At which biaxial strain in the (0001) plane does the in-plane stress of Hg2TeS (P3m1) come to -1.224 GPa, within 0.200 GPa? We answer this with PBEsol calculations in GPAW. The settings we can compute are limited to -2, -1, +1 and +2 %.

At +2 %, the first run gives 1.486 GPa.

With the value too high at this point, the physics helps: more stretching needs more tensile stress. Following that, the next setting is -1 %, which gave -0.754 GPa.

From a straight line through the two latest points, the target should lie near -1.6 %. At -2 %, the nearest available setting, we get -1.556 GPa.

Between -2 % and -1 % the result crosses the target of -1.224 GPa, but there is no setting between them to try, and neither result is within the tolerance. The best we have is -2 %, at -1.556 GPa. A linear estimate puts the crossing near -1.6 %.